### Following the band gap of YGa2N3 (Cm) as the pressure changes, up to the target value

The question here is at which pressure the band gap of YGa2N3 (Cm) reaches 1.22 eV, within 0.01 eV, and we answer it with WC calculations in GPAW 26.7.0. The crystal structures were relaxed beforehand with PBEsol, and these calculations start from those structures. We're limited here, because the only settings available for a run are 0, 2.5, 5 and 7.5 GPa.

Our opening run at 0 GPa yields 1.17 eV.

An extreme setting was tried first, and its value is too low. The search therefore moves to the remaining side, starting with 2.5 GPa, which yields 1.22 eV.

So we have hit the target of 1.22 eV within the tolerance, and it took two runs in total.